# Crystals with the zinc-blende structure with a chosen volume per atom

This entry searches 11 crystals with the zinc-blende structure for one with a volume per atom of 27.43 Å³, within 0.70 Å³. Each candidate is calculated in turn with PBEsol+D3(BJ) in the unnamed plane-wave code. For every candidate, the mean atomic mass is known in advance. Here it is:

| candidate | mean atomic mass (u) |
|---|---|
| MgS | 28.2 |
| CdSe | 95.7 |
| ZnS | 48.7 |
| GaSb | 95.7 |
| BN | 12.4 |
| GaAs | 72.3 |
| MgSe | 51.6 |
| CoO | 37.5 |
| AlN | 20.5 |
| ZnSe | 72.2 |
| HgTe | 164.1 |

Among crystals with the zinc-blende structure, a higher mean atomic mass has mostly gone with a larger volume per atom in earlier results. That is a useful guide for picking the next candidate.

The first crystal calculated is AlN. Its volume per atom is 10.31 Å³. Too low. Moving to a higher mean atomic mass, the next choice is CdSe (95.7 u), which yields 27.25 Å³. CdSe comes in at 27.25 Å³, which meets the target.